Determination of the strain along [001] under uniaxial stress at which AlGa2P3 (Cc) attains a prescribed band gap

Calculations with PBEsol, performed with VASP, are used to establish at which strain along [001] under uniaxial stress the band gap of AlGa2P3 (Cc) comes to 1.45 eV within 0.01 eV. The settings open to calculation are restricted to 0, +0.75, +1.5 and +2.25 %.

A first calculation is made at +2.25 %, giving 1.37 eV. The first run was made at the outermost setting available, and the value it gave lies below the target. Only settings on one side therefore remain, and the next run is made at +0.75 %, which gives 1.45 eV. This is within the tolerance, and the search ends.